Computational screening of crystals that contain germanium by band gap

One at a time, 13 crystals that contain germanium are calculated with PBEsol in ABINIT until one gives a band gap of 0.45 eV within 0.09 eV. All structures had previously been relaxed at the PBE level.

Below, the candidates are listed with their known mean atomic mass.

```
candidate     structure  mean atomic mass (u)
Si5Ge              P3m1                  35.5
ZnCdGe2O6            R3                  41.9
GeSn          NiAs type                  95.7
NbWSi2Ge2          P4mm                  79.7
TiGe           P6_3/mmc                  60.2
SiGe2SnO8          Cmm2                  35.0
Zr4AlGeC2         P-6m2                  61.1
Si6GeSn            P3m1                  45.0
Li2GeTeO6            R3                  31.0
Li4SiGeS6            Cm                  26.7
SiGe        zinc blende                  50.4
Si10GeSn4C           Pm                  52.5
SiGeO4             Cmmm                  27.5
```

Within crystals that contain germanium, previous results link a higher mean atomic mass mostly to a smaller band gap. The next candidate is chosen with this in mind. We begin with Li4SiGeS6, obtaining 2.22 eV. Next is Zr4AlGeC2, whose mean atomic mass of 61.1 u is higher. Its result is 0.00 eV. The linear estimate for mean atomic mass is about 54.1 u. Of the remaining candidates, Si10GeSn4C (52.5 u) is nearest and returns 0.00 eV. A lower mean atomic mass is needed, and ZnCdGe2O6 (41.9 u) is calculated next, returning 1.65 eV. Linear estimation from the latest pair suggests a mean atomic mass near 49.6 u, so SiGe (50.4 u) is next, yielding 0.52 eV. With this, the crystal sought is found after five runs.